## Which of the crystals of space group Pa-3 has the wanted bulk modulus

Which of 10 crystals of space group Pa-3 gives a bulk modulus of 117 GPa? We accept results within 5 GPa. Calculations use PBEsol in Quantum ESPRESSO, one candidate at a time. We already have formation energies for all candidates from earlier calculations. They are listed below.

| candidate | formation energy (eV/atom) |
|---|---|
| ZnSe2 | -0.3366 |
| FeS2 | -0.7265 |
| SiAs2 | -0.0136 |
| PdAs2 | -0.3407 |
| SiP2 | -0.2183 |
| SiSb2 | 0.1887 |
| RuSe2 | -0.4906 |
| NiAs2 | -0.2703 |
| RuS2 | -0.7224 |
| CdTe2 | -0.1672 |

Among crystals of space group Pa-3, a higher formation energy mostly goes with a lower bulk modulus. This comes from earlier results. It helps us pick the next candidate.

1. First up is PdAs2, with a bulk modulus of 129 GPa.
2. Above target. The next choice is NiAs2, with a higher formation energy of -0.2703 eV/atom. Its result is 134 GPa.
3. With NiAs2, the value moved away from the target. This shows that the formation energy is only a rough guide. Since the value is too high, we look for a higher formation energy. CdTe2 has -0.1672 eV/atom. It gives 47 GPa.
4. A straight line through the last two points hits the target near a formation energy of -0.2502 eV/atom. The best remaining match is SiP2, at -0.2183 eV/atom. Its result is 120 GPa.

This is the crystal the search was after. It took four runs to find it.